Target: a mean nearest-neighbour distance of 2.923 Å for Cs2Ge2I3Br3 (Cm), within 0.001 Å. Setting: biaxial strain in the (001) plane. Method: PBEsol in GPAW 26.7.0. Runs can be done only at -3.6, -2.4, -1.2 and 0 %, and at no other settings.

The search opens with a run at 0 %. The result is 2.929 Å. -2.4 % comes next, because the value is too high and stretching a crystal usually moves its atoms apart. This run gives 2.916 Å.

Drawing a straight line through the last two results puts the target near -1.1 %. We run the nearest available setting, -1.2 %, and get 2.923 Å. Close enough to 2.923 Å, so no further runs are needed.